## Finding a crystal with a chosen effective hole mass among crystals of space group I-43m

We search 9 crystals of space group I-43m for an effective hole mass of 2.2 mₑ, within 0.1 mₑ, calculating one candidate at a time with r2SCAN in VASP 6.6.1. The table below collects the band gap of each candidate, as earlier calculations give it.

```json
[
  {"candidate": "Na3VSe4", "band gap (eV)": 0.877},
  {"candidate": "Na3AsSe4", "band gap (eV)": 0.923},
  {"candidate": "Li3SbS4", "band gap (eV)": 2.321},
  {"candidate": "Na3SbS4", "band gap (eV)": 2.421},
  {"candidate": "K3SbS4", "band gap (eV)": 2.668},
  {"candidate": "Na3SbO4", "band gap (eV)": 2.877},
  {"candidate": "TaTl3O4", "band gap (eV)": 2.837},
  {"candidate": "Na3TaS4", "band gap (eV)": 2.544},
  {"candidate": "Na3NbS4", "band gap (eV)": 2.128}
]
```

We lean on a trend from earlier results. In crystals of space group I-43m, the ones with a larger band gap mostly show a larger effective hole mass, and that tells us where to look.

The first candidate is Li3SbS4, which gives 0.8 mₑ. That lands too low. We choose Na3SbO4, which has a larger band gap of 2.877 eV, and get 2.2 mₑ. So this is the crystal we are looking for, and we stop after two runs.